Using SevenNet-l3i5 in SevenNet 0.13.0, we look for the strain along [100] under uniaxial stress that brings the volume per atom of Ga3Co (P4_2/mnm) to 16.03 Å³, within 0.01 Å³. Any answer must be taken from the settings that can actually be run, which are -2, -1, 0, +1 and +2 %.

At 0 %, the first value obtained is 16.00 Å³. So far the result is too low, and we know that stretching a crystal usually gives it more volume. That points to +2 % as the next setting. It gives 16.07 Å³.

Drawing a straight line through the last two results puts the target at roughly +0.9 %. We therefore run at +1 %, the closest setting available, and get 16.03 Å³. This is within tolerance. The answer is +1 %, where the value is 16.03 Å³, found after three runs.